Search of crystals of two elements for a given band gap

Target: band gap of 3.95 eV, tolerance 0.20 eV, among 11 crystals of two elements. Band gap is computed per candidate, using G0W0@r2SCAN in VASP. Structures were relaxed beforehand with r2SCAN. The table lists the known mean atomic mass of each candidate.

| candidate | mean atomic mass (u) |
|---|---|
| TiO2 (Fd-3m) | 26.62 |
| MgO (R-3m) | 20.15 |
| ZnSe (P6_3mc) | 72.18 |
| MgS (P4_2/mnm) | 28.18 |
| HfO2 (Pnma) | 70.16 |
| HfO2 (P4_2/nmc) | 70.16 |
| CdSe (zinc blende) | 95.69 |
| MgO (P4_2/mnm) | 20.15 |
| MgTe (P4_2/mnm) | 75.95 |
| LaN (rock salt) | 76.46 |
| MgSe (P4_2/mnm) | 51.64 |

Among crystals of two elements, earlier results link a higher mean atomic mass to a smaller band gap in most cases. The search uses this to pick the next candidate.

Starting with LaN, the band gap comes out as 0.29 eV.

This lies below the target. A crystal with a lower mean atomic mass is tried next: MgS, at 28.18 u. The result is 5.40 eV.

This is too high, so a crystal with a higher mean atomic mass comes next: MgSe, whose mean atomic mass is 51.64 u. It gives 4.47 eV.

Result too high. Next candidate HfO2 (Pnma), mean atomic mass 70.16 u, higher than before. Result 4.89 eV.

HfO2 (Pnma) breaks the rule of thumb. Other factors besides mean atomic mass matter here. Result too high. Next candidate MgTe, mean atomic mass 75.95 u, higher than before. Result 4.04 eV.

That matches the target of 3.95 eV, so this crystal is the answer. Search closed after five runs.